Screening crystals that contain mercury for a target formation energy

Which of 13 crystals that contain mercury reaches a formation energy of -0.3220 eV/atom, within 0.0300 eV/atom? MACE-MPA-0 calculations in MACE test one candidate at a time.

The table lists the mean nearest-neighbour distance of each candidate, as known from earlier calculations.

| candidate | structure | mean nearest-neighbour distance (Å) |
|---|---|---|
| Mg4ZnHg3Te6Se2 | Cm | 2.71 |
| Cr2HgS4 | spinel | 2.44 |
| Zn2CdHg2Te5 | Imm2 | 2.75 |
| Mg5HgSe5S | Cm | 2.58 |
| ZnHgO2 | P3m1 | 2.06 |
| HgPb3Te2S2 | P4/mmm | 3.07 |
| HgCdSe2 | P3m1 | 2.71 |
| BeHgS2 | R3m | 2.23 |
| NaCu2AuHg2I8 | F222 | 2.72 |
| KHgO | C2/m | 2.47 |
| Hg4Te2SeS | R3m | 2.73 |
| Ba2Ca2HgPd3O8 | P4/mmm | 2.18 |
| Zn2Hg2SeS3 | R3m | 2.43 |

Since a larger mean nearest-neighbour distance has mostly meant a higher formation energy for crystals that contain mercury in earlier results, the next candidate is picked by its mean nearest-neighbour distance.

First up is Ba2Ca2HgPd3O8, at -1.6983 eV/atom.

The result is too low. Next comes HgPb3Te2S2, whose mean nearest-neighbour distance is larger (3.07 Å). It gives -0.3282 eV/atom.

That matches the target of -0.3220 eV/atom, so this is the crystal sought, found after two runs.